### Finding the strain along [11-20] under uniaxial stress that gives SiGe (wurtzite) a target volume per atom

We determine the strain along [11-20] under uniaxial stress at which SiGe (wurtzite) has a volume per atom of 21.6 Å³. The tolerance is 0.1 Å³. Calculations use Tersoff as implemented in LAMMPS 22 Jul 2025. Calculations are available only at -1.2, 0, +1.2 and +2.4 %.

We start at 0 %. This gives 21.3 Å³. The result to date is too low. The next step follows from the fact that stretching a crystal usually gives it more volume. Setting +1.2 % gives 21.4 Å³. The previous step helped but did not reach the target. We extend to +2.4 %, which gives 21.6 Å³. With this result inside the tolerance, the search stops.